Target: a pressure of 0.0 GPa (within 0.3 GPa) for MgSb (rock salt). The volume per atom is varied and each setting is calculated with PBE in VASP. Calculations are available only at 24.245, 24.948, 26.354, 27.057, 27.122 and 27.217 Å³.

At 24.245 Å³, the starting point, the result is 4.3 GPa. So far the value is too high. It is known that a smaller volume means a higher pressure. Accordingly 24.948 Å³ is tried next and yields 2.6 GPa.

Drawing a straight line through the last two runs puts the target near 26.023 Å³. The closest available setting is 26.354 Å³, which gives -0.1 GPa. This meets the target: at 26.354 Å³ the result is -0.1 GPa, after three runs.